Calculations with PBEsol+U in VASP 6.6.1 were used to determine at which biaxial strain in the (0001) plane the density of MgZnO2 (P-6m2) came to 4.94 g/cm³, within 0.01 g/cm³. The calculations were restricted to the settings -3, -2, -1 and 0 %, and no other values were accessible.

The search began at 0 %, which gave 4.78 g/cm³. Because stretching a crystal usually lowers its density, and the value obtained so far was too low, the appropriate next setting was -2 %. It gave 4.89 g/cm³. Drawing a straight line through the last two results placed the target near -2.9 %. The closest setting available was -3 %, and it gave 4.94 g/cm³. The search was therefore finished, having reached 4.94 g/cm³ within the tolerance.

The table below collects every run from this section, in the order in which they were performed.

```
strain (%),density (g/cm³)
0,4.78
-2,4.89
-3,4.94
```